# Search over strain along [0001] under uniaxial stress for a target mean nearest-neighbour distance of AlFeBi2O6 (R3)

Calculations with MACE-MPA-0 in MACE were used to find at which strain along [0001] under uniaxial stress the mean nearest-neighbour distance of AlFeBi2O6 (R3) came to 2.017 Å, within 0.001 Å. No runs were possible at settings other than 0, +1, +2 and +3 %.

At 0 %, the first result was 2.023 Å. The value from the first run, made at the edge of the available settings, was too high. This left settings on one side only. +2 % came next and gave 2.017 Å. This met the target within the tolerance. In all, two runs were made.